Calculations with PBEsol in VASP 6.6.1 are carried out at several values of the pressure until the density of Ru2W3Mo (Amm2) lies within 0.040 g/cm³ of 15.886 g/cm³. Calculations are available at the following settings only: 0, 4, 8 and 16 GPa.

The first calculation, at 0 GPa, yields 15.693 g/cm³. It is known that pressure raises the density. With the current value too low, the appropriate next setting is therefore 4 GPa, giving 15.893 g/cm³. With 15.893 g/cm³ at 4 GPa, the result is within tolerance, and the search ends after two runs. By interpolation between runs, the setting for exactly 15.886 g/cm³ is roughly 3.86 GPa.